Runs with PBEsol in GPAW are used to find the thickness of a film with (10-10) faces at which BeS (wurtzite) reaches a minimum direct gap of 3.943 eV. A deviation of up to 0.006 eV is accepted. We can run at 8.9, 11.8, 14.8 and 17.7 Å. No other settings are possible.

We start at 17.7 Å. The result is 3.926 eV. The first run sat at the edge of the available settings. Its value came out too low. All remaining candidates lie on one side, and 14.8 Å is next. It yields 3.942 eV. The result lies within the tolerance. No further runs are needed.